For Fe2Ni3Pt3 (P4mm), the aim is to find the strain along [001] under uniaxial stress at which the volume per atom becomes 12.551 Å³, within 0.010 Å³. This was done with PBEsol, using Quantum ESPRESSO. Keep in mind that we can run it at -2, -1, 0 and +1 %, and at no other setting.

I started at 0 %, which gave 12.585 Å³.

Up to now the value is too high. It is known that stretching a crystal usually gives it more volume. Following that, the search moves on to −1 %, where the result is 12.529 Å³.

So no available setting works here. The results for the neighbouring settings −1 % and 0 % bracket 12.551 Å³, but both miss the tolerance. −1 % is the closer one, giving 12.529 Å³. If we join the two results with a straight line, it reaches 12.551 Å³ at about −0.6 %.